**Worked example: choosing from crystals that contain oxygen by degree of spin polarisation near the Fermi level**

We are given 9 crystals that contain oxygen and wish to find one whose degree of spin polarisation near the Fermi level lies within 2.00 % of 59.97 %. The degree of spin polarisation near the Fermi level is computed for a single candidate at a time, with vdW-DF2 in SIESTA 5.4.2. All geometries were taken from earlier relaxations with PBE.

The table lists the candidates together with their mean atomic masses, which are already known.

| candidate | structure | mean atomic mass (u) |
|---|---|---|
| RbTiSeO | Pmm2 | 57.08 |
| La2NiO4 | I4/mmm | 57.22 |
| La2CoO4 | I4/mmm | 57.25 |
| KTiSeO | Pmm2 | 45.48 |
| TiVO4 | Cmmm | 27.13 |
| YTiO3 | P6_3/mmc | 36.95 |
| YTiO3 | R-3c | 36.95 |
| CsTiSeO | Pmm2 | 68.94 |
| VO2 | P4_2/mnm | 27.65 |

Previous results for crystals that contain oxygen suggest that a higher mean atomic mass generally accompanies a lower degree of spin polarisation near the Fermi level. The choice of candidate is guided by this.

1. The search opens with La2NiO4, which gives 48.93 %.
2. Since the value is too low, we choose KTiSeO, with a lower mean atomic mass of 45.48 u, and obtain 95.59 %.
3. From a linear estimate, a mean atomic mass of about 54.44 u should hit the target. Of the remaining crystals, RbTiSeO is closest at 57.08 u, and its result is 91.89 %.

Taking the results so far together with the rule that has guided the search, the crystal we are looking for should have a mean atomic mass between 57.08 u and 57.22 u. None of the candidates not yet tried falls within that range, so the search ends here. The closest result was that of La2NiO4, at 48.93 %.